# Dependence of the mean nearest-neighbour distance of Ge3Sn (P3m1) on share of Ge replaced by Si

This section determines the share of Ge replaced by Si at which the mean nearest-neighbour distance of Ge3Sn (P3m1) equals 2.5059 Å to within 0.0040 Å, using r2SCAN calculations in GPAW. Only the settings 0, 16.7, 66.7, 83.3 and 100 % are accessible to the calculations.

The first run, at 66.7 %, gives 2.4721 Å. This is below the target. To establish which way the value changes, a second run is made at 0 %, with the result 2.5229 Å.

Linear estimation from the last two results places the target near 22 %. The closest setting available is 16.7 %, where the value is 2.5044 Å. Since this is within the tolerance, the search terminates here, having required three runs.